## The band gap of crystals of three elements: a screening study

Which of 10 crystals of three elements has a band gap of 1.21 eV, within 0.20 eV? The band gap is calculated with DD-PBE0 in VASP, one candidate at a time. Structural relaxation preceded these calculations and was carried out with HSE06+D3.

The candidates and their known mean atomic mass are as follows.

```
candidate  structure  mean atomic mass (u)
FeC5O5          C2/c                 17.81
Bi2S2O        P4/nmm                 99.62
GaHgCl4          P-1                 68.69
H4C8N            P-1                  8.78
ScSiS3         P-31m                 33.84
ScSiSe3        P-31m                 61.99
SeCO             R3m                 35.66
CSO              R3m                 20.02
ScSiTe3        P-31m                 91.17
TeCO             R3m                 51.87
```

As a guide, earlier data on crystals of three elements show that the band gap is mostly smaller for those whose mean atomic mass is higher.

1. Candidate 1 is FeC5O5, and the result is 6.87 eV.
2. This is above the target, so the next candidate has a higher mean atomic mass: ScSiTe3, with a mean atomic mass of 91.17 u. It gives 1.08 eV.

This crystal therefore meets the criterion, and the search stops after two runs.